Calculations with PBEsol in Quantum ESPRESSO 7.5 are used to search 14 films with (001) faces that contain germanium for a work function of 4.772 eV, within 0.030 eV. One candidate is calculated at a time. Values of the mean nearest-neighbour distance from earlier calculations are available for all candidates and are tabulated below.

```
candidate        crystal structure                    film  mean nearest-neighbour distance (Å)
ZrGe2(001)                    Cmcm                   7.5 Å                                2.620
PdGe(001)                     Pnma                   9.3 Å                                2.487
NiPd2RuGe2(001)              P-4m2                  12.8 Å                                2.468
MoGe2(001)                       –  8 Å, Ge at the surface                                2.644
Ir3Ge2Pb(001)                    –  9 Å, Pb at the surface                                2.491
NiGe(001)                     Pnma                   5.7 Å                                2.317
MnGe(001)                    P2_13                   9.4 Å                                2.414
Ir3SiGe2(001)                    –  9 Å, Si at the surface                                2.411
TiGe2(001)                    Fddd                   6.5 Å                                2.636
WMo2Si2Ge4(001)               C2/m                  12.5 Å                                2.592
TiNiGe(001)                   Pnma                  14.1 Å                                2.424
ZrGe(001)                rock salt                  21.6 Å                                2.680
GeO2(001)                 I4_1/amd                   6.8 Å                                1.893
HfCuGe(001)                 I4/mmm                   6.7 Å                                2.646
```

For films with (001) faces that contain germanium, earlier results indicate that the work function is mostly smaller where the mean nearest-neighbour distance is larger. This trend is used to select the next candidate. The initial candidate is TiGe2(001), which gives 4.137 eV. Since the result falls short of the target, the next candidate should have a smaller mean nearest-neighbour distance. This is NiPd2RuGe2(001) (2.468 Å), which gives 4.779 eV. The search is therefore complete, with this crystal as the result after two runs.